Among 11 point defects in crystals that contain oxygen, which one has a change in volume per atom of -0.479 %, within 0.100 %? I find out with PBEsol calculations in the unnamed code, one crystal at a time. For each candidate, the distance to the site's neighbours is known from earlier work, and I collect the values in the following table.

| candidate | crystal structure | defect | mean distance to neighbours (Å) |
|---|---|---|---|
| AlGa3O6 | R3 | Zn-doped, cell of 40 atoms | 2.059 |
| ZnAlNO | Pca2_1 | C-doped, cell of 32 atoms | 1.956 |
| BaZrO3 | cubic perovskite | 8.33% P | 2.502 |
| BaSc2Se4O12 | P-1 | Ga-doped, cell of 38 atoms | 1.770 |
| Ba4Ta2O9 | P6_3/m | Ti-doped, cell of 30 atoms | 1.836 |
| MgO2 | Pa-3 | Y-doped, cell of 48 atoms | 2.239 |
| Cs2CuAuO2 | C2/m | Pb-doped, cell of 36 atoms | 2.246 |
| SrTi2PbO6 | Pmm2 | Sn-doped, cell of 40 atoms | 2.043 |
| GaCuO2 | Pna2_1 | Al-doped, cell of 32 atoms | 1.784 |
| Mg2ZnO3 | P-3m1 | Li-doped, cell of 54 atoms | 2.160 |
| RuO2 | P4_2/mnm | As-doped, cell of 24 atoms | 1.915 |

Among point defects in crystals that contain oxygen, earlier results show that a larger distance to the site's neighbours mostly comes with a larger change in volume per atom. So I use the distance to the site's neighbours to decide which candidate to try. The first candidate is Sn-doped SrTi2PbO6, and its change in volume per atom comes out as 1.480 %. I need a lower value, so I go to a crystal with a smaller distance to the site's neighbours. For Ti-doped Ba4Ta2O9, with 1.836 Å, I get -1.005 %. From a linear estimate through the last two results, I expect the target near a distance to the site's neighbours of 1.880 Å. The closest remaining candidate is As-doped RuO2, at 1.915 Å. It yields -0.575 %. This is the crystal I was looking for, so the search ends after three runs.